The task is to find the pressure at which ScInCdO4 (R3m) has a density of 6.01 g/cm³, within 0.02 g/cm³. The runs use PBEsol in the unnamed code. Results can be obtained for 0, 2.5, 5, 7.5 and 10 GPa, and for no other settings.

Starting at 0 GPa, the result is 5.86 g/cm³.

The value so far is too low. Since pressure raises the density, the next setting is 2.5 GPa, which gives 5.95 g/cm³.

A straight line through the last two runs reaches the target at about 4.2 GPa. The nearest available setting is 5 GPa, which gives 6.04 g/cm³.

Conclusion: no setting meets the target. 2.5 GPa and 5 GPa are neighbours, and the target of 6.01 g/cm³ falls between their results without either coming within the tolerance. Closest is 5 GPa at 6.04 g/cm³, and linear interpolation puts the target near 4.2 GPa.

Listed below, in order of execution, are the runs described so far.

\begin{tabular}{lr}
\hline
pressure (GPa) & density (g/cm³) \\
\hline
0 & 5.86 \\
2.5 & 5.95 \\
5 & 6.04 \\
\hline
\end{tabular}